Aim: among 10 crystals of space group R3m that contain phosphorus, find one with a Debye temperature of 217 K, within 10 K. Candidates are calculated one by one with PET-MAD-S 1.6 in UPET.

Earlier calculations give the volume per atom of each candidate, as listed below.

| candidate | volume per atom (Å³) |
|---|---|
| GaBP2 | 15.72 |
| GaIn3SbP3 | 26.37 |
| Al7Sb2As4P | 24.35 |
| CuAg3Ge4P4S4 | 20.91 |
| Al3B2As2P3 | 17.76 |
| Al7As6P | 22.56 |
| Ga7AsP6 | 20.57 |
| Al2AsP | 21.70 |
| In7Sb2As4P | 29.76 |
| Al2GaIn2P5 | 22.49 |

Earlier results for crystals of space group R3m that contain phosphorus show that those with a larger volume per atom mostly have a lower Debye temperature. This guides the choice here, though the rule is drawn from crystals of space group R3m that contain phosphorus only.

First candidate: CuAg3Ge4P4S4. It gives 306 K. Too high. The next candidate should have a larger volume per atom, so Al7Sb2As4P (24.35 Å³) is tried. It gives 355 K. For Al7Sb2As4P, the result moved away from the target rather than towards it. Volume per atom is therefore not the whole story. The search continues. Since the value is too high, In7Sb2As4P is chosen for its larger volume per atom of 29.76 Å³. Its result is 223 K. This is the crystal in question, and the search ends.